We look for the share of Tl replaced by Cd that brings the density of CaTl (CsCl type) to 6.506 g/cm³, within 0.100 g/cm³, calculating each setting with PBEsol in Quantum ESPRESSO. We can only run the calculations at 0, 33.3, 66.7 and 100 %.

At 100 %, the first result is 4.726 g/cm³. The value from the first run, made at the extreme setting, is too low. With only one direction left, we take 66.7 % next. The result is 5.627 g/cm³.

The linear estimate from the last two runs puts the target near 34 %. We run at 33.3 %, the closest setting available, and get 6.483 g/cm³. That result is close enough to the target of 6.506 g/cm³, and we stop after three runs.